The aim is to find, among 12 crystals with the zinc-blende structure, one with a bulk modulus of 182.62 GPa within 6.00 GPa. Candidates are calculated one at a time with SevenNet-0 in SevenNet.

From earlier calculations, the candidates have the following values of mean nearest-neighbour distance.

```
candidate  mean nearest-neighbour distance (Å)
ZnO                                      2.005
CdS                                      2.573
GaAs                                     2.490
InN                                      2.190
HfC                                      2.184
SiC                                      1.896
BP                                       1.962
HgSe                                     2.717
SnC                                      2.202
HgS                                      2.603
GeC                                      1.992
ZnS                                      2.360
```

Within crystals with the zinc-blende structure, earlier data show that crystals with a larger mean nearest-neighbour distance mostly have a lower bulk modulus. This is used to direct the search. The search begins with InN. Its bulk modulus is calculated as 115.74 GPa. The value lies below the target. The next candidate has a smaller mean nearest-neighbour distance: SiC, at 1.896 Å, which gives 205.60 GPa. By a linear estimate from the last two results, the target corresponds to a mean nearest-neighbour distance of about 1.971 Å. The nearest remaining candidate is BP, at 1.962 Å. It gives 184.84 GPa. This matches the target of 182.62 GPa within the tolerance, so the search is complete.